The aim here is to find at which biaxial strain in the (0001) plane the Fermi velocity of ZrMoN2 (P-6m2) comes to 2.458 ×10⁵ m/s, within 0.010 ×10⁵ m/s. I answer this with PBE calculations in CP2K 2026.2. All calculations start from structures that I relaxed previously with PBEsol. Calculations can be carried out only at the following settings: 0, +0.5, +1 and +1.5 %.

My first run used 0 % and gave a value of 2.547 ×10⁵ m/s. Starting from an extreme setting gave a value that was too high. With every remaining setting on one side, +0.5 % was tried next, and the result was 2.462 ×10⁵ m/s. This is close enough to 2.458 ×10⁵ m/s to fall within the tolerance, so no further runs were needed.